The in-plane stress of ZrHfAs4 (Pmn2_1) is to be brought to 3.47 GPa, with a tolerance of 0.70 GPa, by varying the biaxial strain in the (100) plane. All values are obtained from LDA calculations in Quantum ESPRESSO 7.5. Only a limited set of settings is available for the calculations, namely -3, -1.5, +1.5 and +3 %.

The first run, at +3 %, gives 6.85 GPa.

The next setting is fixed by the observation that more stretching needs more tensile stress. As the present value is too high, the run is made at -1.5 %. It gives -3.84 GPa.

A straight line through the last two runs reaches the target at about +1.6 %. The nearest available setting is +1.5 %, which gives 3.57 GPa.

This value is accepted, as it lies within the tolerance of the target.